## Adjusting the share of Al replaced by In until GaAlN2 (P3m1) has the required density

Goal: find the share of Al replaced by In at which GaAlN2 (P3m1) has a density of 5.105 g/cm³ (±0.200 g/cm³). All runs used PBEsol+D3 in SIESTA 5.4.2. Runs are only available at 0, 33.3, 66.7 and 100 %.

The first run, at 100 %, gives 6.572 g/cm³. The value from the first run, at the edge of the available settings, is too high. That leaves one direction only, and 66.7 % gives 6.102 g/cm³.

Right direction, but not far enough, so next is 33.3 %: 5.505 g/cm³. Drawing a straight line through the last two results gives about 11 %. At 0 %, the closest setting, the result is 4.753 g/cm³. So the search ends without a match. Between neighbouring settings 0 % and 33.3 % the result passes 5.105 g/cm³, but neither is close enough. Best is 0 %, giving 4.753 g/cm³. Interpolating linearly, 5.105 g/cm³ would be reached at about 16 %.